### Finding the strain along [001] under uniaxial stress that gives CuBC4N4 (P-43m) a chosen volume per atom

For CuBC4N4 (P-43m), we search for the strain along [001] under uniaxial stress that brings the volume per atom to 15.588 Å³, accepting any result within 0.005 Å³. All runs use HSEsol in the unnamed code. Runs are available at -4.5, -3, -1.5 and 0 % and at no other settings.

We begin at 0 % and obtain 15.638 Å³. The value obtained so far is too high. Since stretching a crystal usually gives it more volume, the next run uses -1.5 %, which gives 15.615 Å³. A straight line through the last two runs reaches the target at about -3.3 %. The nearest available setting is -3 %, which gives 15.585 Å³. This is within the tolerance, so the search is complete.